# Finding the thickness of a film with (11-20) faces that gives TaN (WC type) a desired work function

The question here is at which thickness of a film with (11-20) faces the work function of TaN (WC type) reaches 4.588 eV, within 0.010 eV. Calculations with optB86b-vdW in VASP are used to answer it. Before these calculations, all structures were relaxed with PBEsol. Calculations are available only at the following settings: 4.4, 5.9, 7.3 and 8.8 Å.

A first calculation at 4.4 Å yields 4.394 eV.

The opening run was placed at the edge of the range of settings. Its result fell short of the target, which leaves only the settings on one side to explore. Moving to 7.3 Å gives 4.645 eV.

The target lies between the results at 4.4 Å and 7.3 Å, so we try 5.9 Å, which lies between them. It gives 4.587 eV.

This is within the tolerance, so the search ends here after three runs.